## Finding a suitable band gap among crystals that contain arsenic

Which of 10 crystals that contain arsenic has a band gap of 0.169 eV, to within 0.030 eV? We calculate the band gap for one candidate at a time, using AM05 in VASP. The crystal structures used here had already been relaxed with PBEsol, which is a different method. The following table gives the mean atomic mass of each candidate. These values are already known.

| candidate | structure | mean atomic mass (u) |
|---|---|---|
| NbAs | I4_1md | 83.91 |
| AlAs | wurtzite | 50.95 |
| B3AsN2 | I-4m2 | 22.56 |
| BaMn2As2 | I4/mmm | 79.41 |
| Ga3AlAs4 | Cc | 66.98 |
| Sb2As2Te3Se3 | C2/m | 101.31 |
| AlGa2In3As6 | C2 | 80.03 |
| HfMoAs2 | Imm2 | 106.07 |
| AlIn4As3P2 | I-4m2 | 77.30 |
| AlSb4As3P2 | I-4m2 | 80.07 |

Earlier results for crystals that contain arsenic show that those with a higher mean atomic mass mostly have a smaller band gap. We use this to guide our choice.

Our first calculation is for AlSb4As3P2, and it gives 0.000 eV. Too low. Following the rule of thumb, we move to a lower mean atomic mass and try AlIn4As3P2 (77.30 u), which gives 0.445 eV. That is too high, so we pick a crystal with a higher mean atomic mass: AlGa2In3As6, whose mean atomic mass is 80.03 u. It gives 0.181 eV. That is close enough to the target of 0.169 eV, so the search ends with this crystal.